We want to find the strain along [100] under uniaxial stress at which Ta2O5 (C2/m) has a uniaxial stress of −0.420 GPa, within 0.080 GPa. The runs are done with PBEsol in VASP. Keep in mind that calculations are available only at -2.4, -1.2, +1.2 and +2.4 %, so the answer has to be one of these settings.

A first run at +2.4 % gives 0.815 GPa. So far the result is too high. Recall that more stretching needs more tensile stress. Following that, we try −1.2 % next and obtain −0.378 GPa. This meets the target of −0.420 GPa within the tolerance, so no further runs are needed.